Which of 8 crystals of space group P3m1 has a Fermi velocity of 4.211 ×10⁵ m/s, to within 0.200 ×10⁵ m/s? The Fermi velocity is calculated with PBE in GPAW 26.7.0, one candidate at a time. From earlier calculations, the mean nearest-neighbour distance of each candidate is already known, as listed below.

| candidate | mean nearest-neighbour distance (Å) |
|---|---|
| CoPtAsI | 2.5364 |
| ZnInNiSb | 2.5961 |
| TaWCN | 2.2140 |
| CoCuSe2 | 2.3291 |
| TiNbCN | 2.2090 |
| TaWC | 2.1511 |
| Ge3Pb | 2.5758 |
| InCuAu | 2.7194 |

We are guided by earlier results for crystals of space group P3m1: within this group, a larger mean nearest-neighbour distance mostly goes with a higher Fermi velocity.

1. We begin with CoCuSe2, and its Fermi velocity is found to be 3.379 ×10⁵ m/s.
2. To bring the value up, we move to CoPtAsI, whose mean nearest-neighbour distance of 2.5364 Å is larger. Its result is 2.507 ×10⁵ m/s.
3. The value for CoPtAsI lies further from the target than before. The mean nearest-neighbour distance is evidently not all that counts, and we proceed. Since the value is too low, we choose InCuAu, with a larger mean nearest-neighbour distance of 2.7194 Å, and obtain 9.947 ×10⁵ m/s.
4. Drawing a straight line through the two most recent results, we expect the target near a mean nearest-neighbour distance of 2.5783 Å. The closest remaining candidate is Ge3Pb, at 2.5758 Å, which yields 4.149 ×10⁵ m/s.

That matches the target of 4.211 ×10⁵ m/s, so this crystal is the one sought.